We want a crystal with an elastic constant C33 of 379.49 GPa, within 20.00 GPa, from a list of 15 crystals that contain chromium. Method: r2SCAN, program: unnamed code, one candidate per run. From earlier calculations we already know the mean nearest-neighbour distance for every candidate. Here they are:

```
candidate	structure	mean nearest-neighbour distance (Å)
CrMoC2	P4/mmm	2.11
Cr2Ga	I4/mmm	2.45
Cr2N	P-31m	1.91
Cr3Ge2	P-6m2	2.35
Nb5Cr4W	P4/mmm	2.69
Rb3Cr2Cl9	P6_3/mmc	2.57
CrMoCN	P-6m2	2.07
Cr2Al	I4/mmm	2.44
CrPd4	I4/m	2.74
TaCrC2	P4/mmm	2.17
KCrS2	R-3m	2.62
CsCrS2	R-3m	2.71
Ta8Cr	I4/mmm	2.78
TiCrSiC3	P3m1	1.93
CrBiO3	R32	2.08
```

For crystals that contain chromium, past results show mean nearest-neighbour distance and elastic constant C33 mostly moving in opposite directions: a larger mean nearest-neighbour distance, a lower elastic constant C33. That steers the search.

1. We started with Ta8Cr. Its elastic constant C33 comes out at 300.71 GPa.
2. Too low, so we chose Nb5Cr4W, with a smaller mean nearest-neighbour distance of 2.69 Å. It gives 369.95 GPa.

This one fits 379.49 GPa within the tolerance, so the search ends here after two runs.